The aim was a band gap of 0.92 eV for NaBrF (I4/mmm), within 0.01 eV, by varying the pressure. Calculations used rSCAN in Quantum ESPRESSO. The crystal structures had been relaxed beforehand with LDA. Only 0, 1.5, 3 and 4.5 GPa are available as settings for the runs.

The run at 0 GPa gives 1.01 eV. Since the first run used an extreme setting and came out too high, the search could only continue in one direction. 1.5 GPa was next and gave 0.92 eV. This is within the tolerance, and the search ends.